We want a crystal with a volume per atom of 31.4 Å³, give or take 0.8 Å³, from a set of 13 crystals that contain strontium. Each candidate gets its own rev-vdW-DF2 calculation in CP2K. The mean atomic mass of every candidate is already known and listed below.

```
candidate  structure  mean atomic mass (u)
Sr2BrN          R-3m                 67.29
Sr3SbN         Pm-3m                 79.73
Sr2ZnAs2      I4/mmm                 78.09
SrSnS3           R3m                 60.50
SrTiO3        I4/mcm                 36.70
SrCaAsCl        Pmmm                 59.52
SrN2          I4/mmm                 38.54
SrZrO3          Imma                 45.37
SrIn2SbP      P6_3mc                 94.00
SrTiO3          Imma                 36.70
SrP2C           R-3m                 40.39
SrSiS2F2      Pmn2_1                 36.30
SrF2        fluorite                 41.87
```

For crystals that contain strontium, the mean atomic mass and the volume per atom have mostly risen together in earlier results. So we pick candidates with that in mind.

Candidate one is Sr2BrN, which gives 24.7 Å³. That is below the target. A crystal with a higher mean atomic mass should help, so Sr2ZnAs2 (78.09 u) is next, giving 32.1 Å³. That matches 31.4 Å³ within the tolerance, so this is our crystal.